### Search for a target effective hole mass among crystals of space group Cm

Question: which of the 13 crystals of space group Cm has an effective hole mass of 3.423 mₑ, within 0.100 mₑ? I calculate the effective hole mass with r2SCAN in VASP 6.6.1, one candidate at a time.

Earlier calculations give the following band gap for the candidates:

```
candidate	band gap (eV)
Cd4Te3S	0.8
Sc3AlIn3N7	1.7
Al2B3P2N3	1.1
NbVMoO8	1.3
Al4InSb5	1.4
MgZnAl4O8	4.1
ScAlIn2O6	2.9
GaSb4As5	0.9
Al5GaAs2P4	1.9
AlGa2Sb3	0.6
Al2In4As3P3	1.1
Al2Ga2As3P	1.5
AlGaIn3AsP4	1.3
```

In earlier results for crystals of space group Cm, band gaps and effective hole masses mostly rise together, a larger band gap with a larger effective hole mass. That guides which candidate I try. I begin with Al2B3P2N3 and get 0.433 mₑ. That is below the target. I move to a larger band gap and take ScAlIn2O6 (2.9 eV), which gives 3.465 mₑ. This is the crystal sought. Search finished after two runs.